Calculations with PBEsol in Quantum ESPRESSO 7.5 are used to find the pressure at which SnO2 (rutile) has a bulk modulus of 199.39 GPa, to within 2.00 GPa. Calculations are available for 0, 1.5, 3 and 6 GPa only.

The search is started at 6 GPa, which gives 220.83 GPa. A value that is too high was obtained in the first run, which used the extreme setting. Only one side is therefore left, and 3 GPa is run next, giving 205.84 GPa. The target is estimated at about 1.7 GPa by a straight line through the last two points. A run at 1.5 GPa, the nearest available setting, gives 198.07 GPa. This result lies within the tolerance, so no further runs are made.